I have 12 crystals of four elements to choose from and want one with an elastic constant C44 of 80.8 GPa, within 3.0 GPa. The elastic constant C44 is calculated with PBE in VASP 6.6.1, candidate by candidate.

From earlier calculations I already know the mean nearest-neighbour distance of each candidate:

```
candidate            mean nearest-neighbour distance (Å)
Ti3Pt3SiGe2 (I-4m2)                                2.571
Hf2SiSnO8 (I-4m2)                                  1.852
Ba2LaSbO6 (Fm-3m)                                  2.267
ScAlGa2N4 (P3m1)                                   1.964
Cs2GePbCl6 (P4/mmm)                                2.939
BaSn2PbO6 (P4/mmm)                                 2.244
YScInN3 (P-3m1)                                    2.339
MgZn2Te2Se (P3m1)                                  2.629
Sc3CuSe2S3 (P-62m)                                 2.371
MgCd4TeS4 (I-4m2)                                  2.578
ZnCd3SeS3 (R3m)                                    2.467
Al2Ga3InP6 (P3m1)                                  2.393
```

For crystals of four elements, earlier results suggest that the elastic constant C44 is mostly lower where the mean nearest-neighbour distance is larger. I let this guide the search.

For Cs2GePbCl6, the first crystal I calculate, the result is 6.9 GPa.

Too low, so the next candidate should have a smaller mean nearest-neighbour distance. I pick BaSn2PbO6, with 2.244 Å, which gives 80.7 GPa.

So this is the crystal the search was after, and I stop here.